### Tuning the band gap of CsSrBr3 (P1) by pressure

For CsSrBr3 (P1), the pressure is sought at which the band gap equals 6.49 eV to within 0.01 eV. The runs are done with G0W0@PBE in ABINIT 10.8.3. Structures used here come from an earlier relaxation with PBE. The available settings are limited to 0, 1, 2 and 4 GPa.

The run at 0 GPa comes first and gives 6.25 eV. The starting setting lay at the limit of the range, and its value was below the target. All remaining candidates lay on one side of it. 1 GPa was tried next and gave 6.33 eV. Since the target was not yet reached, the search goes further to 4 GPa, which gives 6.48 eV. This is within the tolerance. The search ends after three runs.